### Crystals of space group P4/mmm that contain oxygen: selection by elastic constant C44

This search looks for a crystal among 10 crystals of space group P4/mmm that contain oxygen whose elastic constant C44 comes to 47.2 GPa, to within 3.0 GPa. Each is calculated in turn with SevenNet-l3i5 in SevenNet. Earlier calculations supply mean nearest-neighbour distance for all candidates, listed below.

```
candidate	mean nearest-neighbour distance (Å)
Sr2TaFeO6	2.1279
Sr2TiNbO6	2.1534
SrHfAl2O6	1.9884
Sr2HfNbO6	2.2233
Ba2NbFeO6	2.1788
Ba2HfGeO6	2.1673
Sr2ZrNbO6	2.2214
LaLuAl2O6	2.0223
KLaRu2O6	2.1375
Ba2CeNbO6	2.2706
```

Guide for the selection: in earlier results for crystals of space group P4/mmm that contain oxygen, mean nearest-neighbour distances and elastic constants C44 mostly move in opposite directions. The first crystal calculated is Sr2TiNbO6, with an elastic constant C44 of 67.3 GPa. The result is above target, so Sr2ZrNbO6, with a larger mean nearest-neighbour distance of 2.2214 Å, is next. It gives 48.1 GPa. This crystal meets the target within tolerance. The search stops here.